Matching a target maximum atomic spin moment within a set of crystals that contain chromium

The question is which of 10 crystals that contain chromium reaches a maximum atomic spin moment of 2.657 μB within 0.010 μB. Calculations with PW91 in SIESTA address one candidate at a time.

The table below lists the volume per atom of every candidate, taken from earlier calculations.

| candidate | structure | volume per atom (Å³) |
|---|---|---|
| CrFeNiCu | P4mm | 11.485 |
| TiCrCN | Cm | 9.384 |
| LiCr4AsO8 | I-4m2 | 10.863 |
| LiCr4BiO8 | I-4m2 | 11.613 |
| CrAuS2 | R3m | 18.366 |
| LiCr4SbO8 | I-4m2 | 11.364 |
| CrN | rock salt | 9.064 |
| CrSi2 | fluorite | 15.692 |
| CrAgS2 | R3m | 18.627 |
| CrCuS2 | R3m | 16.675 |

The choice relies on earlier results for crystals that contain chromium: where the volume per atom is larger, the maximum atomic spin moment is mostly larger. Candidate 1, CrAgS2: maximum atomic spin moment 2.898 μB. Above target. CrCuS2, whose volume per atom is smaller at 16.675 Å³, gives 2.900 μB. Against the rule of thumb, CrCuS2 lies further from the target. So volume per atom does not decide alone. The search goes on. A candidate with a smaller volume per atom should bring the value down. The next one is LiCr4BiO8, whose volume per atom is 11.613 Å³, and it gives 2.700 μB. Linear estimate: target at volume per atom ≈ 10.525 Å³. The closest remaining candidate, LiCr4AsO8 at 10.863 Å³, gives 2.653 μB. With a target of 2.657 μB, this crystal meets the criterion, and no further crystals are needed.